At which biaxial strain in the (0001) plane does the minimum direct gap of InSe (P6_3/mmc) come to 0.72 eV, within 0.03 eV? We answer this with PBEsol+D3 calculations in GPAW. The crystal structures stem from an earlier r2SCAN+D3(BJ) relaxation. Runs are available at -2, -1, 0 and +1 % and at no other setting.

At 0 %, the first calculation yields 0.35 eV.

The first value falls below the target, and a single run leaves the direction open. A run at +1 % gives 0.16 eV.

A straight line through the last two runs reaches the target at about -1.9 %. The nearest available setting, -2 %, gives 0.73 eV.

That meets the target of 0.72 eV within the tolerance, and the search stops after three runs.

The table that follows summarizes the runs above, ordered as we make them.

| strain (%) | minimum direct gap (eV) |
|---|---|
| 0 | 0.35 |
| 1 | 0.16 |
| -2 | 0.73 |